Selecting from crystals that contain aluminium by minimum direct gap

Runs with HSE06@PBE in GPAW 26.7.0 are used to find a crystal with a minimum direct gap of 6.0 eV, within 0.2 eV. There are 11 crystals that contain aluminium to choose from, and they are calculated one at a time. Before these calculations, all structures were relaxed with PBEsol. The following table gives the mean atomic mass of each candidate, known beforehand.

\begin{tabular}{lrr}
\hline
candidate & structure & mean atomic mass (u) \\
\hline
Y2AlInN4 & P3m1 & 46.96 \\
Al2InSb3 & P3m1 & 89.01 \\
GaAl3N4 & P3m1 & 25.84 \\
YAlIn2N4 & Pm & 50.19 \\
Zr2AlTlO6 & Amm2 & 50.98 \\
Al2BN3 & P6\_3mc & 17.80 \\
Al3BN4 & P-43m & 18.47 \\
Al2O3 & Ia-3 & 20.39 \\
AlGa2InP4 & Cm & 50.64 \\
AlInAs2 & Pmn2\_1 & 72.91 \\
GaAl3N4 & I-42m & 25.84 \\
\hline
\end{tabular}

Among crystals that contain aluminium, a higher mean atomic mass mostly goes with a smaller minimum direct gap. The search uses this to pick candidates.

The search starts with Al3BN4. The result is 4.7 eV. This result is too low. A crystal with a lower mean atomic mass is therefore next. This is Al2BN3, with a mean atomic mass of 17.80 u. It gives 5.9 eV. At 5.9 eV, Al2BN3 is within the tolerance. The search stops here.